# Finding the strain along [001] under uniaxial stress at which Cu3N (ReO3 type) reaches a target transverse strain

Target: a transverse strain of 0.15 % for Cu3N (ReO3 type), within 0.02 %. Setting to vary: strain along [001] under uniaxial stress. Each value is calculated with PET-OMat-S in UPET 0.3.1. Runs are possible only at -1, -0.5, +0.5 and +1 %.

At -0.5 %, the first run gives 0.09 %. So far the value is too low. Physics helps here: a crystal that is stretched in one direction usually shrinks across it. The next run therefore uses -1 % and gives 0.18 %. Result: no setting works. -1 % and -0.5 % sit next to each other and bracket 0.15 %. Neither is close enough. The nearest is -1 % at 0.18 %. Interpolating linearly between them gives about -0.83 %.